For BaMg2Bi2 (P-3m1), the biaxial strain in the (0001) plane is sought that gives an in-plane stress of 2.20 GPa to within 0.20 GPa. Each setting is evaluated with r2SCAN+rVV10 in VASP. Calculations are available only at -3, -1.5, +1.5 and +3 %, so the question can be answered only for these settings.

The search begins at -1.5 %, where the result is -1.25 GPa. It is known that more stretching needs more tensile stress. With the current value too low, the search therefore continues at +3 %, where the result is 2.06 GPa. The result is close enough to the target value of 2.20 GPa, so the search ends after two runs.